**Finding the biaxial strain in the (110) plane that gives SnO2 (rutile) a target density**

This search asks at which biaxial strain in the (110) plane the density of SnO2 (rutile) reaches 6.59 g/cm³, within 0.02 g/cm³. PET-OMAD-S calculations in UPET answer it. A run is possible at 0, +1.2, +2.4 and +3.6 %, and at no setting in between or beyond.

The first run, at 0 %, gives 6.85 g/cm³.

The value so far is too high. Since stretching a crystal usually lowers its density, the search moves to +1.2 %, which gives 6.72 g/cm³.

A straight line through the two latest runs hits the target at roughly +2.4 %. At +2.4 %, the nearest available setting, the result is 6.59 g/cm³.

The target, 6.59 g/cm³, is reached within the tolerance, and the search stops.